### Finding a target maximum atomic spin moment within crystals of space group P6_3/mmc

One candidate at a time, PBE+U calculations in VASP 6.6.1 give the maximum atomic spin moment of 11 crystals of space group P6_3/mmc until one reaches 4.2 μB, within 0.2 μB.

Candidates and their volume per atom, from earlier calculations:

| candidate | volume per atom (Å³) |
|---|---|
| EuNiPt2Ge2 | 18.72 |
| InFeCo4O7 | 12.33 |
| Mg4AlFeO7 | 11.31 |
| Eu10Au3Ru | 33.19 |
| Mn2Zn2Ga2O7 | 12.25 |
| Ba3Cr2WO9 | 13.76 |
| K3Co2F9 | 15.38 |
| Gd2OsRe3 | 18.84 |
| Eu2ReMo3 | 20.27 |
| Ba3TiCr2O9 | 13.13 |
| Rb3MgNi2F9 | 14.63 |

Earlier results for crystals of space group P6_3/mmc show that a larger volume per atom mostly goes with a larger maximum atomic spin moment. This guides the choice.

A first run on Gd2OsRe3 returns a maximum atomic spin moment of 6.9 μB. To bring the value down, the next candidate has a smaller volume per atom: Mg4AlFeO7 (11.31 Å³). It returns 4.3 μB. With this result, the crystal sought is identified.